## The longitudinal speed of sound of crystals that contain aluminium: a targeted screening

This search looks among 9 crystals that contain aluminium for one whose longitudinal speed of sound is 6.648 km/s within 0.200 km/s, calculating candidates one by one with revPBE in GPAW. The mean nearest-neighbour distance of each candidate is known from earlier calculations and is listed in the following table.

```
candidate,structure,mean nearest-neighbour distance (Å)
InAlSb2,P-4m2,2.763
GaAlP2,P3m1,2.403
VAlFe2,Heusler,2.489
Al2SbAs,P3m1,2.559
AlN,zinc blende,1.919
GaAlAs2,P3m1,2.503
GaAlN2,P-4m2,1.941
AlSb,wurtzite,2.707
Al2SbAs,P-4m2,2.574
```

For crystals that contain aluminium, earlier results indicate that the longitudinal speed of sound is mostly lower where the mean nearest-neighbour distance is larger, and the search made use of this. The first calculation, for GaAlAs2, yields 5.161 km/s. Since the result lies below the target, we turn to a crystal with a smaller mean nearest-neighbour distance, namely GaAlP2 (2.403 Å), which yields 6.735 km/s. This crystal therefore meets the target of 6.648 km/s, which completes the search after two runs.